Adjusting the pressure to reach a set maximum atomic spin moment in Co2Ir (CdI2 type)

To establish the pressure that gives Co2Ir (CdI2 type) a maximum atomic spin moment of 1.595 μB (tolerance 0.008 μB), a series of PBEsol calculations was performed with VASP. Runs are available at 0, 5, 10 and 20 GPa and at no other settings.

The first calculation, at 20 GPa, gave 1.442 μB. The result at the limiting setting was too low, which left a single direction open for the search. The value obtained with 10 GPa was 1.537 μB. From a linear estimate through the last two runs, the target should be reached at roughly 3.9 GPa. At 5 GPa, the closest accessible setting, the value was 1.579 μB. The last step moved in the right direction but not far enough, so the next calculation was made further on, at 0 GPa. It gave 1.620 μB. No setting met the tolerance. The target of 1.595 μB lies between the results for 0 GPa and 5 GPa, which are neighbouring settings, but neither result is close enough. The nearer of the two is 5 GPa, with 1.579 μB, and linear interpolation between them places the target at about 3.0 GPa.